### Screening crystals of space group I4mm that contain oxygen by volume per atom

Among 12 crystals of space group I4mm that contain oxygen, we look for a crystal whose volume per atom equals 14.25 Å³ within 0.20 Å³. Each candidate is calculated in turn with PBEsol in Quantum ESPRESSO 7.5. The following table gives the mean atomic mass of each candidate, available before the search.

```
candidate      mean atomic mass (u)
BaTiCuO4                       44.7
IrWO5                          65.2
SrCaTi2O6                      31.9
Hf2TiSnPb4O12                  77.2
LaMgScO4                       38.9
Ca4BiSbO                       72.4
LaScCdO4                       51.5
CaLaScO4                       41.1
SrCuPbO4                       60.3
LaYMgO4                        45.2
Ba3HfGeO7                      64.6
ScBiTeO2                       82.7
```

We rely on earlier results for crystals of space group I4mm that contain oxygen, in which a higher mean atomic mass mostly accompanies a larger volume per atom, to select among the candidates. We start with Ca4BiSbO, whose volume per atom comes out at 25.36 Å³. Since the result is too high, the next candidate has a lower mean atomic mass. For SrCaTi2O6 (31.9 u), we obtain 11.73 Å³. The straight line through the last two results meets the target at a mean atomic mass of about 39.4 u, so LaMgScO4, with 38.9 u, comes next. It gives 12.12 Å³. To bring the value up, we select LaYMgO4, whose mean atomic mass of 45.2 u is higher, and obtain 12.59 Å³. A linear estimate from the last two points suggests a mean atomic mass near 67.5 u. The closest remaining candidate is IrWO5, at 65.2 u, giving 16.97 Å³. The last two results place the target at a mean atomic mass of about 52.8 u on a straight line. Nearest among the remaining crystals is LaScCdO4 (51.5 u), which gave 14.16 Å³. The result identifies this crystal as the one sought.